For ZrTi7Si8 (Pmmm), we look for the strain along [100] under uniaxial stress that brings the mean nearest-neighbour distance to 2.5950 Å, allowing a deviation of 0.0010 Å, and we do so by running MACE-MPA-0 calculations in MACE. The only settings at which we can run the calculation are -1, 0, +1 and +2 %.

Starting at 0 %, we obtain 2.6046 Å. Since the result is too high and one point does not reveal the direction, we try +2 % next and obtain 2.5921 Å. Because the target sits between the results at 0 % and +2 %, we next try +1 %, between those settings, and find 2.5982 Å. No available setting meets the target of 2.5950 Å. It lies between the results for +1 % and +2 %, which are neighbours, but both miss the tolerance. Of these, +2 % comes closest with 2.5921 Å, and linear interpolation places the target at about +1.5 %.